At which biaxial strain in the (001) plane does the density of SiO2 (rutile) reach 4.326 g/cm³, within 0.020 g/cm³? Calculations with BKS in LAMMPS can answer this. Runs were possible at a fixed set of settings only. These were -1.5, 0, +1.5 and +3 %.

A first calculation at 0 % gives 4.362 g/cm³.

The current value is too high. Here the physics helps, since stretching a crystal usually lowers its density. The next setting is therefore +1.5 %. It gives 4.269 g/cm³.

Between 0 % and +1.5 % there are no other settings to try. Their results fall on either side of 4.326 g/cm³, but neither is close enough. The nearer one is 0 %, which gives 4.362 g/cm³. A straight line between the two results crosses the target at about +0.6 %.